Among 12 single layers, a crystal with an ionisation energy of 7.179 eV within 0.080 eV is sought. The ionisation energy is calculated for one candidate at a time, with PW91 in SIESTA. Values of band gap from earlier calculations are available for all candidates. They are given below.

| candidate | band gap (eV) |
|---|---|
| LaCl3 | 4.51 |
| TiSn2S6 | 0.53 |
| HfPt2S6 | 1.51 |
| TiSnS4 | 0.00 |
| GaBi2SbTe6 | 0.34 |
| WMoS4 | 1.67 |
| Al2Cl5F | 5.30 |
| PbBr2 | 2.81 |
| MnCdCl4 | 2.30 |
| Bi2Sb2Te3S3 | 0.73 |
| BiI3 | 2.57 |
| SnSe2 | 0.79 |

Earlier results for single layers show that those with a larger band gap mostly have a higher ionisation energy. For single layers, this is used to guide the choice. Calculation of the first candidate, LaCl3, yields 8.176 eV. As the last value lies above the target, BiI3, with a smaller band gap of 2.57 eV, follows. It yields 6.432 eV. From a straight line through the two most recent points, a band gap of about 3.40 eV is expected to meet the target. Among those left, PbBr2 (2.81 eV) is nearest, and its result is 7.147 eV. This result is close enough to 7.179 eV, and the crystal is taken as the one sought. In total, three runs were made.